In this exercise we ask at which shear strain between [100] and [010] the minimum direct gap of InOF (Fddd) reaches 1.40 eV, within 0.01 eV. We answer it with PBE calculations in Quantum ESPRESSO 7.5. Before these calculations, the crystal structures had been relaxed with PBEsol. For this exercise, a calculation can be done at 0, +2.25, +4.5 and +6.75 %, but not in between or beyond these values.

We start at +2.25 %. The result is 1.55 eV.

Too high so far. To see which way the value moves, we make a second run at +6.75 %, which gives 1.40 eV. That is within the tolerance of the target, so no further runs are needed.